Here we have 12 crystals of space group Cm, and we look for one with a formation energy of -0.75 eV/atom, within 0.07 eV/atom. The formation energy is calculated for one candidate at a time with PBE+D3 in SIESTA 5.4.2.

The mean atomic mass is already known for every candidate. Here it is:

```
candidate	mean atomic mass (u)
Ga4SbAsP2	67.19
Bi2IBr	156.19
AlGa5Sb6	92.18
AlGaInN3	42.26
MgZn2O3	33.84
AlGaIn2Sb4	101.67
BiSb3Te3Se3	119.40
MgCd2O3	49.52
AlGaIn2As4	78.25
MgZnCdO3	41.68
AlGaIn2P4	56.28
Zn3Cd5Te8	111.19
```

Earlier results tell us something useful about crystals of space group Cm: when the mean atomic mass is higher, the formation energy is mostly higher as well. This guides which candidate we pick.

Our first candidate, Zn3Cd5Te8, gives -0.32 eV/atom. Too high. So we look for a lower mean atomic mass and choose AlGa5Sb6, at 92.18 u. Its result is -0.15 eV/atom. The result for AlGa5Sb6 moved away from the target, against the rule of thumb. So the mean atomic mass does not decide everything here, and we carry on with the search. To bring the value down, we go to a crystal with a lower mean atomic mass: Ga4SbAsP2, at 67.19 u. This gives -0.30 eV/atom. That is too high, so next we try a crystal with a lower mean atomic mass: AlGaInN3, whose mean atomic mass is 42.26 u. It gives -0.73 eV/atom. We have found our crystal, so the search is finished.